**A search for a set density across crystals that contain silver**

Goal: pick, from 15 crystals that contain silver, a crystal with a density of 10.3 g/cm³ within 0.5 g/cm³. The density comes from PET-OMat-S runs in UPET, one candidate at a time. The following table gives the mean atomic mass of every candidate.

| candidate | mean atomic mass (u) |
|---|---|
| TiAl4Ag2Mo (P4/mmm) | 58.4 |
| VAg3 (P4/mmm) | 93.6 |
| Co3Ag (Pmmn) | 71.2 |
| Sr2AgAuSb2 (P-6m2) | 120.6 |
| Li3Mg3Ag2 (Amm2) | 38.7 |
| AgRu3 (I4/mmm) | 102.8 |
| Ta3Ag (Cu3Au type) | 162.7 |
| AgPdSn8 (C222) | 116.4 |
| Al6Co3AgRu2 (P-3m1) | 54.1 |
| AgHgPd2 (C2/m) | 130.3 |
| AgIr (P4/mmm) | 150.0 |
| AgAs3 (Cu3Au type) | 83.2 |
| AgMo7 (C2/m) | 97.4 |
| Mg6AgSb (Amm2) | 46.9 |
| In4Ag3Au (P3m1) | 122.5 |

The choice draws on earlier results for crystals that contain silver: where the mean atomic mass is higher, the density is mostly higher as well.

1. The search begins with TiAl4Ag2Mo. Its density comes out at 6.1 g/cm³.
2. Too low. The next choice is AgRu3, with a higher mean atomic mass of 102.8 u, and it returns 11.7 g/cm³.
3. The linear estimate from the last two results points to a mean atomic mass near 91.7 u. We take VAg3 (93.6 u), the nearest of those left, and get 9.3 g/cm³.
4. Fitting a straight line to the last two points gives a mean atomic mass of roughly 97.4 u. Of the remaining crystals, AgMo7 comes closest at 97.4 u. It yields 10.1 g/cm³.

This crystal meets the target of 10.3 g/cm³, so the search ends after four runs.